We have 14 crystals of two elements. We want one with a band gap of 4.798 eV, give or take 0.200 eV. Each candidate is calculated separately with HSE06@PBE in GPAW. Before these calculations, the crystal structures had been relaxed. The method for that was PBE. For each candidate, the mean atomic mass is already known. Here it is:

\begin{tabular}{lrr}
\hline
candidate & structure & mean atomic mass (u) \\
\hline
Rh2S3 & R-3c & 60.4 \\
AlN & rock salt & 20.5 \\
ZnP2 & P2\_1/c & 42.4 \\
CdS & P6\_3mc & 72.2 \\
SiO2 & Ima2 & 20.0 \\
SiO2 & Imma & 20.0 \\
HgCl2 & I-42d & 90.5 \\
B6As & R-3m & 20.0 \\
Nb2O5 & Pmm2 & 38.0 \\
Y2O3 & P-3m1 & 45.2 \\
MgH2 & rutile & 8.8 \\
SnSe2 & I-42d & 92.2 \\
La2O3 & C2/m & 65.2 \\
Al2Te3 & R3 & 87.4 \\
\hline
\end{tabular}

Among crystals of two elements, earlier results link the two properties. A higher mean atomic mass mostly comes with a smaller band gap. That guides the next choice. First up is ZnP2, which gives 1.455 eV. Below target. We go to MgH2, with its lower mean atomic mass of 8.8 u, and get 4.800 eV. This meets 4.798 eV within the tolerance. So the search has found its crystal.